I want to find which of the 12 point defects in crystals that contain indium reaches a maximum gap near the Fermi level of 0.699 eV, within 0.030 eV. To answer this I calculate one candidate at a time with r2SCAN in VASP 6.6.1.

The table below lists the distance to the site's neighbours of each candidate from earlier calculations.

```
candidate    crystal structure                      defect  mean distance to neighbours (Å)
ZnIn4CdO8                F-43m                     6.25% N                           2.1850
AlIn3As2P2                Cmm2  Sn-doped, cell of 32 atoms                           2.7038
Y3InN4                    R-3m  Sn-doped, cell of 32 atoms                           2.3395
Al3InP4                  P-4m2  Pb-doped, cell of 32 atoms                           2.6818
Al2GaInSb4                  Cm  Cd-doped, cell of 32 atoms                           2.7821
Al3Ga2InSb6               P3m1  Hg-doped, cell of 36 atoms                           2.7844
In4AsP3                    R3m  Cd-doped, cell of 32 atoms                           2.5635
InAs               zinc blende  Re-doped, cell of 32 atoms                           2.4065
In2B3N5                   Imm2                       20% C                           1.7701
AlIn3Cu4O8                P2/m                    12.5% Zn                           1.8936
AlGa2In2Sb5               Imm2  Cd-doped, cell of 30 atoms                           2.7955
Al2GaInN4                P-42m  Ti-doped, cell of 32 atoms                           2.0319
```

Earlier results for point defects in crystals that contain indium show that those with a larger distance to the site's neighbours mostly have a smaller maximum gap near the Fermi level. This relation guides the choice among the candidates.

I began with In2B3N5 with 20% C. Its maximum gap near the Fermi level comes out as 1.185 eV.

Above the target, so next comes ZnIn4CdO8 with 6.25% N, whose distance to the site's neighbours is larger at 2.1850 Å. It gives 0.719 eV.

The result meets the target value 0.699 eV, so this is the crystal I was looking for.